This section searches 11 crystals that contain magnesium for a volume per atom of 10.70 Å³ within 0.50 Å³. Each candidate is calculated in turn with MACE-MPA-0+D3(BJ) in MACE.

The table below lists the known mean atomic mass of every candidate.

| candidate | structure | mean atomic mass (u) |
|---|---|---|
| MgZnCd2S4 | P3m1 | 55.34 |
| MgZn5S6 | P3m1 | 45.30 |
| Mg5Zn3O8 | R3m | 27.85 |
| MgSiN2 | R-3m | 20.10 |
| Mg3Zn2Be3S8 | C2/m | 30.45 |
| MgSnO2 | P4mm | 43.75 |
| Mg2Be4P3N | Cm | 19.16 |
| Mg2GeSnO6 | C2/m | 33.59 |
| MgCd3Se4 | Amm2 | 84.68 |
| Mg3Zn2Hg3S8 | C2/m | 66.37 |
| Mg3Zn2O5 | I4/mmm | 28.37 |

Among crystals that contain magnesium, a higher mean atomic mass mostly goes with a larger volume per atom, according to earlier results. The search uses this to pick the next candidate.

The first candidate is MgZn5S6, and its volume per atom comes out as 19.97 Å³. This is too high, so we turn to a crystal with a lower mean atomic mass: MgSiN2, with 20.10 u, which gives 8.36 Å³. A straight line through the last two results puts the target at a mean atomic mass of about 25.18 u. Of the remaining candidates, Mg5Zn3O8 comes closest, with 27.85 u, and gives 9.57 Å³. The last two results, joined by a straight line, point to a mean atomic mass of about 35.09 u. Among the candidates left, Mg2GeSnO6 with 33.59 u is nearest, and its result is 10.12 Å³. Drawing a straight line through the two latest results, we expect the target at a mean atomic mass of about 39.64 u. We take MgSnO2, at 43.75 u the closest left, and obtain 17.13 Å³. After five runs, the search ends without a match. The results so far and the rule that guides the search place the wanted crystal at a mean atomic mass between 33.59 u and 43.75 u, yet none of the untried candidates falls in this range. The closest result is that of Mg2GeSnO6, at 10.12 Å³.